**Locating a required band gap among crystals of four elements**

Among 8 crystals of four elements, a crystal with a band gap of 3.33 eV, within 0.08 eV, is sought. Candidates are calculated one after another with CAM-B3LYP, using VASP.

The mean nearest-neighbour distance of each candidate is known from earlier calculations and is listed below.

| candidate | mean nearest-neighbour distance (Å) |
|---|---|
| Al2GaAg3S6 (P31m) | 2.4195 |
| MgZrInIr (F-43m) | 2.8455 |
| AlCd2AgS4 (I-42m) | 2.3754 |
| ZnCu2GeSe4 (I-42m) | 2.4119 |
| MgZrTlIr (F-43m) | 2.8659 |
| Al2CuAuSe4 (I-4) | 2.4370 |
| MgZrAlIr (F-43m) | 2.7703 |
| Zn2AlAgS4 (I-42m) | 2.3205 |

Earlier results for crystals of four elements show that those with a larger mean nearest-neighbour distance mostly have a smaller band gap. This guides the choice of candidates.

1. The first crystal taken up is Al2CuAuSe4, and its band gap is found to be 4.42 eV.
2. To bring the result down, a candidate with a larger mean nearest-neighbour distance is needed. The next calculation is for MgZrAlIr, with a mean nearest-neighbour distance of 2.7703 Å, and gives 3.79 eV.
3. Since the value exceeds the target, the next candidate should have a larger mean nearest-neighbour distance. The calculation for MgZrTlIr, whose mean nearest-neighbour distance is 2.8659 Å, gives 3.16 eV.
4. From the last two results, a straight line gives a mean nearest-neighbour distance of about 2.8401 Å as the estimate for the target. The candidate closest to it among those remaining is MgZrInIr (2.8455 Å), for which the calculation gives 3.33 eV.

This lies within the tolerance, and the crystal is accordingly the one being looked for.